At what strain along [001] under uniaxial stress does the uniaxial stress of TiPd3 (Cu3Au type) reach 2.951 GPa, within 0.300 GPa? We answer this with r2SCAN calculations in the unnamed code. Only -1.6, -0.8, +0.8 and +1.6 % can be used as settings for the runs.

The run at -1.6 % comes out at -2.715 GPa.
More stretching needs more tensile stress, as is well established. With the value too low, the search moves to +0.8 % and obtains 1.383 GPa.
Drawing a straight line through the last two results suggests about +1.72 %. The nearest setting we can use is +1.6 %, giving 2.812 GPa.
That meets the tolerance, and the search finishes after three runs.